At which shear strain ε_xz does the shortest interatomic distance of Sc (hcp) come to 3.175 Å, within 0.003 Å? This is answered by PBE calculations carried out in the unnamed plane-wave code. Only 0, +0.29, +0.57, +0.86, +1.14, +1.43, +1.71 and +2 % are supported as settings for new runs.

Starting at +1.14 %, the result is 3.193 Å. This is too high, and the direction is not yet known, so a second run is made at +1.71 %. It gives 3.180 Å. A straight line through the last two runs reaches the target at about +1.93 %. The nearest available setting is +2 %, which gives 3.173 Å. This result lies within the tolerance of the target value, so no further runs were made.